Searching crystals that contain zinc for a crystal with a target band gap

Among 10 crystals that contain zinc, I searched for one whose band gap is 1.886 eV to within 0.090 eV. Each candidate was calculated separately with HSE06+D3(BJ) in VASP. I took the structures from an earlier relaxation at the PBE level. The table below lists the mean atomic mass of each candidate, which was already known.

```json
[
  {"candidate": "MgZnSi2N4 (Pc)", "mean atomic mass (u)": 25},
  {"candidate": "ZnGa2Te4 (I-42m)", "mean atomic mass (u)": 102},
  {"candidate": "Zn4Si2GeSnN8 (P1)", "mean atomic mass (u)": 39},
  {"candidate": "ZnCdTeSe (P3m1)", "mean atomic mass (u)": 96},
  {"candidate": "MgZn3Se2S2 (Pm)", "mean atomic mass (u)": 55},
  {"candidate": "Zn4SeS3 (R3m)", "mean atomic mass (u)": 55},
  {"candidate": "Zn2SiSnN4 (Pc)", "mean atomic mass (u)": 42},
  {"candidate": "Mg3ZnHg2Te6 (P3m1)", "mean atomic mass (u)": 109},
  {"candidate": "ZnCdGe2O6 (R3)", "mean atomic mass (u)": 42},
  {"candidate": "Zn8Te3Se2S3 (Pm)", "mean atomic mass (u)": 72}
]
```

To choose among the candidates, I rely on earlier results for crystals that contain zinc, which show that those with a higher mean atomic mass mostly have a smaller band gap.

I began with Zn2SiSnN4, whose band gap I calculated as 2.726 eV.

Since the value exceeds the target, I took Zn8Te3Se2S3, whose mean atomic mass is higher at 72 u. The result was 1.874 eV.

With this result inside the tolerance, I have found the crystal, after two runs.